Which of the 12 crystals of three elements reaches a band gap of 2.36 eV, within 0.10 eV? The candidates are calculated in turn with HSE06, using VASP 6.6.1. All structures were first relaxed with r2SCAN+rVV10, and the calculations were then performed on them. The mean atomic mass is already known for each candidate and is listed below.

```
candidate  structure  mean atomic mass (u)
PdGeO3          C2/m                 45.41
SnAsBr          P3m1                 91.18
Ga2Fe2S5       P-3m1                 45.72
Ga5BN6         P-62m                 36.96
Ga2BN3          Amm2                 32.05
B4PN3           Imm2                 14.53
GeSnO3           R-3                 47.87
PtTeSe         P-3m1                133.88
Ga2Ge2Te5      P-3m1                102.52
Sn2TeSe3        P3m1                100.32
Ge2SeS        Pmn2_1                 64.07
GeSnO2          I4mm                 55.83
```

For crystals of three elements, earlier results indicate that a higher mean atomic mass mostly goes with a smaller band gap, and the choice of candidates is guided by this.

The first candidate is Ge2SeS, and its band gap comes out as 1.51 eV. Since the value lies below the target, PdGeO3 follows, with its lower mean atomic mass of 45.41 u. It yields 2.41 eV. This agrees with the target of 2.36 eV within the tolerance, which identifies the crystal sought after two runs.